**GaBP2 (P3m1): finding the biaxial strain in the (0001) plane that gives the wanted volume per atom**

Using PBEsol in VASP, I searched for the biaxial strain in the (0001) plane at which GaBP2 (P3m1) has a volume per atom of 16.037 Å³, to within 0.070 Å³. The available runs cover 0, +1.2, +2.4 and +3.6 % and nothing in between.

The first run, at 0 %, gives 15.561 Å³. At this point the value was too low, and it is known that stretching a crystal usually gives it more volume. Following that, I tried +1.2 %, which gave 15.887 Å³. Right direction, but not far enough. At +3.6 % the result is 16.555 Å³. The target sits between the values at +1.2 % and +3.6 %. At +2.4 %, in between, I get 16.219 Å³. Neither +1.2 % nor +2.4 % gives a result within the tolerance, although these neighbouring settings bracket the target of 16.037 Å³. +1.2 % is the closer of the two, with 15.887 Å³. If the value changes linearly between them, the target lies at about +1.7 %.